The ionisation energy is to be calculated with HSE06 in VASP, one crystal at a time, until one of 10 films that contain vanadium is found with a value of 8.625 eV, within 0.100 eV. Lattice and atomic positions were taken from an earlier relaxation carried out with PBEsol. The following values of band gap come from earlier calculations on the candidates.

| candidate | crystal structure | film | band gap (eV) |
|---|---|---|---|
| V2SeO4(010) | – | 12 Å, Se at the surface | 1.6 |
| V2O5(010) | Pmmn | 17.3 Å | 2.4 |
| V2SO4(010) | – | 12 Å, S at the surface | 2.1 |
| VBS4(100) | I-4 | 5.0 Å | 1.6 |
| YVO4(110) | I4_1/amd | 5.0 Å | 4.7 |
| LuVO4(110) | I4_1/amd | 7.4 Å | 4.2 |
| VGaC2(11-20) | P6_3mc | 8.2 Å | 1.1 |
| TaVO5(010) | P2_1/m | 7.4 Å | 3.1 |
| VGaS4(110) | Cmcm | 16.9 Å | 1.5 |
| BiVO4(110) | I4_1/amd | 10.3 Å | 3.7 |

In earlier results for films that contain vanadium, those with a larger band gap mostly also had a higher ionisation energy. This trend is used to decide which candidate to try next.

1. The first run is for VBS4(100) and gives 6.417 eV.
2. Since the value is too low, the next crystal should have a larger band gap. The choice is TaVO5(010), at 3.1 eV, and it yields 7.680 eV.
3. Assuming a linear relation through the last two results, the target corresponds to a band gap of about 4.2 eV. The remaining candidate closest to this is LuVO4(110), with a band gap of 4.2 eV, and it yields 8.690 eV.

The result matches the target of 8.625 eV within the tolerance, and this crystal is the one sought. The search ends after three runs.